## The change in volume per atom of indium-doped crystals: locating a crystal with a wanted value

The task is to find which of 9 indium-doped crystals has a change in volume per atom of 5.126 %, within 0.100 %. For this, the change in volume per atom of one candidate after another is calculated with PET-OMat-S, using UPET 0.3.1. From earlier calculations, the distance to the site's neighbours is already available for every candidate. These values are shown below.

| candidate | crystal structure | defect | mean distance to neighbours (Å) |
|---|---|---|---|
| ZnGeSb2 | P-4m2 | In-doped, cell of 32 atoms | 3.067 |
| Mg4ZnO5 | R-3m | In-doped, cell of 40 atoms | 2.252 |
| Si4GeSn | Cm | In-doped, cell of 36 atoms | 2.640 |
| GeO2 | Pbcn | In-doped, cell of 24 atoms | 2.123 |
| Mg2ZnO3 | P-3m1 | In-doped, cell of 48 atoms | 2.209 |
| NbN | NiAs type | In-doped, cell of 36 atoms | 2.326 |
| MgHg4S5 | R3m | In-doped, cell of 30 atoms | 2.520 |
| SrTiO3 | Amm2 | In-doped, cell of 30 atoms | 2.130 |
| MgGa2SiN4 | I-42m | In-doped, cell of 40 atoms | 2.139 |

The choice of candidates can be guided by earlier results for indium-doped crystals. In those, the change in volume per atom was mostly smaller when the distance to the site's neighbours was larger. First, In-doped Mg4ZnO5 is calculated, and a value of 3.114 % is found. A smaller distance to the site's neighbours should bring the value up, so In-doped SrTiO3 is chosen, with 2.130 Å. Its result is 3.325 %. The result lies below the target. For this reason In-doped GeO2 is taken next, as its distance to the site's neighbours is smaller (2.123 Å). A value of 5.149 % is obtained. This crystal is therefore the one that was looked for, and the search is complete.